At which pressure does the mean nearest-neighbour distance of SiC (Pnnm) come to 1.7140 Å? We accept results within 0.0020 Å. The calculations use PET-OMAD-S in UPET 0.3.1. Only the following settings are possible for the runs: 0, 4, 8, 12 and 16 GPa.

The first run is at 0 GPa. It gives 1.7382 Å.

The value so far is too high. We know that pressure usually brings the atoms closer together. So the next run used 4 GPa. It gave 1.7276 Å.

Fitting a straight line to the last two runs, we expect the target at about 9.1 GPa. We run at 8 GPa, as close as we can get. The result is 1.7179 Å.

The last step went the right way, but not far enough. So we go further, to 12 GPa. This gives 1.7089 Å.

8 GPa and 12 GPa are neighbouring settings. Their results enclose the target of 1.7140 Å. Still, both miss the tolerance. The nearer result is for 8 GPa, at 1.7179 Å. A straight line between them meets the target at about 9.7 GPa.

Every run from the steps above appears in the table below, with the first run at the top.

```
pressure (GPa),mean nearest-neighbour distance (Å)
0,1.7382
4,1.7276
8,1.7179
12,1.7089
```